This search looks for the biaxial strain in its plane that brings the band gap of ZrHf2S6 (single layer) to 1.370 eV within 0.010 eV. All runs use PBE in CP2K. All structures come from an earlier relaxation with PBEsol. Runs are possible only at the following settings: -0.75, 0, +0.75 and +1.5 %.

The search begins at 0 %, which gives 1.190 eV. Next comes +1.5 %, because the value is too low and one run alone does not tell which way to go. This gives 1.367 eV. With this result inside the tolerance, no further runs are needed.